The question is which of 12 crystals that contain tin has a formation energy of -1.178 eV/atom, within 0.080 eV/atom. The formation energy is calculated with PBEsol in the unnamed code, one candidate at a time. Below is the mean nearest-neighbour distance of each candidate, taken from earlier calculations.

```
candidate	mean nearest-neighbour distance (Å)
Cs2Sn2Br5Cl (Pmc2_1)	3.007
V2SnC (P6_3/mmc)	2.236
Sn9Pb3O16 (C222)	2.136
SrSnO3 (P6_3/mmc)	2.230
BaTi2SnO6 (P4/mmm)	2.121
Ni3Cu3Sn2 (R-3m)	2.550
Hf3Ge5Sn2 (R3m)	2.622
CaCdSn2P4 (I-4)	2.553
KLaSn2O6 (Fm-3m)	2.192
HfSn3O8 (P-42m)	2.027
CdCu2SnSeS3 (Cm)	2.344
ZnSn5O6 (Cm)	2.082
```

Earlier results for crystals that contain tin point to a rule that holds for most of them: a larger mean nearest-neighbour distance goes with a higher formation energy. The candidates were picked on that basis.

1. V2SnC comes first. The calculation gives -0.439 eV/atom.
2. The value is too high, so a smaller mean nearest-neighbour distance is needed. HfSn3O8, at 2.027 Å, gives -2.080 eV/atom.
3. The last two results give a linear estimate of about 2.142 Å for the mean nearest-neighbour distance. Among the remaining candidates, Sn9Pb3O16 is nearest at 2.136 Å. It gives -1.220 eV/atom.

This is the crystal in question. The search is finished after three runs.